Control of the mean nearest-neighbour distance of Ga2InBAs4 (Pm) through the biaxial strain in the (001) plane

Using r2SCAN in VASP 6.6.1, we searched for the biaxial strain in the (001) plane at which Ga2InBAs4 (Pm) has a mean nearest-neighbour distance of 2.3261 Å, within 0.0020 Å. Only 0, +1.2, +2.4 and +3.6 % are available as settings for the runs.

Starting at +3.6 %, we obtain 2.3386 Å. The current result is too high. Because stretching a crystal usually moves its atoms apart, the search moved to +2.4 %, which gave 2.3263 Å. This lies within the tolerance, which ends the search after two runs.